The task is to find the pressure that gives ScInSi2O7 (C2) a volume per atom of 11.518 Å³. The result may differ from the target by 0.040 Å³. Each run uses PBEsol in Quantum ESPRESSO 7.5. The only settings that can be computed are 0, 3, 6 and 12 GPa.

A first calculation at 0 GPa yields 11.731 Å³.
At this point the value is too high. The relevant fact is that pressure lowers the volume per atom. This points to 3 GPa as the next setting. The run gives 11.522 Å³.
This value is close enough to 11.518 Å³. The search ends after two runs.